rVV10 calculations in the unnamed plane-wave code are used to find, among 8 crystals of space group P3m1 that contain oxygen, one with an elastic constant C44 of 33.1 GPa. A result within 1.0 GPa counts as a match. Candidates are calculated one by one.

For each candidate, the formation energy is known from earlier calculations. The values follow.

<table>
<tr><th>candidate</th><th>formation energy (eV/atom)</th></tr>
<tr><td>PtSO</td><td>-0.5007</td></tr>
<tr><td>Pt4SeS3O4</td><td>-0.4697</td></tr>
<tr><td>W2MoO6</td><td>-2.0165</td></tr>
<tr><td>Pt4Se3SO4</td><td>-0.4086</td></tr>
<tr><td>ZnGe2SnO5</td><td>-1.2628</td></tr>
<tr><td>PtTeO</td><td>-0.3236</td></tr>
<tr><td>HfZnGe2O5</td><td>-1.8570</td></tr>
<tr><td>PtSeO</td><td>-0.3778</td></tr>
</table>

For crystals of space group P3m1 that contain oxygen, the formation energy and the elastic constant C44 mostly rise together. Earlier results show this. The choice of the next candidate follows it. Starting with PtSO gives 31.2 GPa. Too low. Pt4Se3SO4 is chosen next for its higher formation energy of -0.4086 eV/atom. The result is 32.5 GPa. That is close enough to 33.1 GPa. This crystal is the one looked for.